Among 11 crystals of four elements, one with an effective electron mass of 0.132 mₑ (tolerance 0.020 mₑ) is sought. The effective electron mass is calculated candidate by candidate using rev-vdW-DF2 in Quantum ESPRESSO 7.5.

For reference, the table below lists the minimum direct gap of every candidate from previous calculations.

```
candidate    structure  minimum direct gap (eV)
Mg2In2Te2S3      P-3m1                     1.28
GeSnTeSe        P2_1/m                     0.46
Ge5Sn3Se5S3         Pm                     0.75
Ge2SbS2I3         Cmcm                     0.74
Ga2B2AsN3         Pmm2                     1.48
GeBiSbTe4         P2/m                     0.38
PtSn2Se5S           Cm                     0.83
Al2B4PN5            Cm                     1.41
NbSn2SbO6         Amm2                     1.34
Ge2Sn2TeS3          Pm                     0.50
SiPbS2F2        Pmn2_1                     2.17
```

Candidates are picked using a trend seen in earlier results for crystals of four elements, where a larger minimum direct gap mostly goes with a larger effective electron mass. The first candidate is NbSn2SbO6, with an effective electron mass of 0.406 mₑ. The value is above the target. The next candidate has a smaller minimum direct gap: PtSn2Se5S, at 0.83 eV, which gives 0.487 mₑ. Against expectation, the value for PtSn2Se5S is further from the target, so the minimum direct gap is only part of the picture. As the result is too high, the search moves to a smaller minimum direct gap, choosing GeSnTeSe (0.46 eV). This gives 0.193 mₑ. Drawing a straight line through the two latest results gives a minimum direct gap of about 0.38 eV. GeBiSbTe4, with 0.38 eV, is the nearest of those remaining and gives 0.120 mₑ. This is the crystal being sought, so the search ends here.